Finding the strain along [11-20] under uniaxial stress that gives K3SbSe4 (R3c) a chosen transverse strain

For K3SbSe4 (R3c), we look for the strain along [11-20] under uniaxial stress that gives a transverse strain of 0.3 % within 0.1 %. The transverse strain is calculated with r2SCAN, using VASP 6.6.1. For this question, the set of allowed settings is fixed: -1.5, -0.75, +0.75 and +1.5 %.

Starting at +0.75 %, the calculation gives −0.3 %.

At this point the result is too low. It is known that a crystal that is stretched in one direction usually shrinks across it. Applying this, the next setting is −0.75 %, and the run gives 0.3 %. No further runs are needed, because this value is within the tolerance. In total, the search took two runs.